The task is to find which of 14 crystals that contain sulfur has a minimum direct gap of 1.683 eV, to within 0.050 eV. We work through the candidates one by one. The calculations use PW91 in VASP 6.6.1. The structures used here come from an earlier relaxation with PBE. The mean atomic mass of each candidate is already known. It is listed below.

```
candidate	mean atomic mass (u)
Sn2Pb4TeSeS4 (Amm2)	117
PbS (P6_3mc)	120
TiBi2S6 (Fdd2)	73
SnPb2Se2S (P3m1)	121
CsYSO (Pmm2)	67
TiSn3S8 (R-3m)	55
Pb3SeS2 (C2/m)	127
SnS2 (Fd-3m)	61
CaSO4 (Pmn2_1)	23
HfSn3S8 (R-3m)	66
Ga2S3 (Cc)	47
ZrSn3S8 (R-3m)	59
AlCuS2 (I-42d)	39
CdS (zinc blende)	72
```

Earlier results for crystals that contain sulfur show a trend. Those with a higher mean atomic mass mostly have a smaller minimum direct gap. I used this to choose the next candidate. First we calculate ZrSn3S8. It gives 0.742 eV. The value is too low, so the next crystal needs a lower mean atomic mass. We try AlCuS2 (39 u) and get 1.651 eV. It meets the target within the tolerance. The search needed two runs to find this crystal.